Our goal is a crystal with an electron affinity of 4.31 eV, allowing 0.10 eV either way. There are 9 films that contain copper to choose from, and each calculation, done with PBE in the unnamed plane-wave code, covers one of them.

For each candidate, the band gap is known from earlier calculations and is shown in the table.

| candidate | crystal structure | film | band gap (eV) |
|---|---|---|---|
| CuScO2(11-20) | P6_3/mmc | 4.9 Å | 1.985 |
| CoCu2O3(100) | Pmmn | 3.8 Å | 0.199 |
| CuAsS(100) | Pnma | 5.7 Å | 0.182 |
| GaCuO2(10-10) | P6_3/mmc | 5.2 Å | 0.631 |
| LaInCu2O4(010) | C2/m | 9.1 Å | 1.203 |
| NaCuCl2(11-20) | P3m1 | 6.1 Å | 2.205 |
| GaCuS2(100) | Pmn2_1 | 5.7 Å | 0.995 |
| CuInS2(11-20) | P6_3/mmc | 9.8 Å | 0.891 |
| MgZn3CdCuO6(10-10) | – | 10 Å, Cu at the surface | 0.405 |

Among films that contain copper, a larger band gap has mostly gone with a smaller electron affinity in earlier results, which tells us where to look.

Our first calculation is for GaCuO2(10-10), and it gives an electron affinity of 4.44 eV. Too high a result points to a larger band gap, and CuInS2(11-20), at 0.891 eV, is calculated next, yielding 4.59 eV. The result for CuInS2(11-20) moved away from the target, against the rule of thumb. So the band gap is not all that counts here. Since the result exceeds the target, the next candidate has a larger band gap. This is GaCuS2(100) (0.995 eV), which gives 4.34 eV. This crystal fits the target, and the search is done.